The mean nearest-neighbour distance of BiVO4 (I4_1/amd) depends on the biaxial strain in the (001) plane. Target: 1.8438 Å, tolerance 0.0020 Å. Each run is a PBEsol calculation in VASP. The run grid is fixed at -2.4, -1.2, 0, +1.2 and +2.4 %. Points between these settings cannot be run.

We begin at +1.2 % and get 1.8358 Å.

It is known that stretching a crystal usually moves its atoms apart. The value is too low, so +2.4 % is the next setting. It gives 1.8436 Å. This is within the tolerance. The search ends after two runs.